### Finding the strain along [11-20] under uniaxial stress that gives Zn (hcp) a desired product of resistivity and mean free path

The question here is at which strain along [11-20] under uniaxial stress the product of resistivity and mean free path of Zn (hcp) reaches 8.9 ×10⁻¹⁶ Ω m², within 0.1 ×10⁻¹⁶ Ω m². Calculations with PBEsol in Quantum ESPRESSO are used to answer it. Calculations are available only at the following settings: 0, +1.2, +2.4 and +3.6 %.

The search opens with a run at 0 %, which gives 9.5 ×10⁻¹⁶ Ω m². Starting at the limit of the range, the first run gave too high a value. The remaining settings all lie on one side of it. Of these, +2.4 % comes next. Its run gives 8.6 ×10⁻¹⁶ Ω m². A linear estimate from the last two points puts the target near +1.6 %, so we run at +1.2 %, the closest setting, and obtain 8.9 ×10⁻¹⁶ Ω m². With that, the target is met within the tolerance, and the search ends.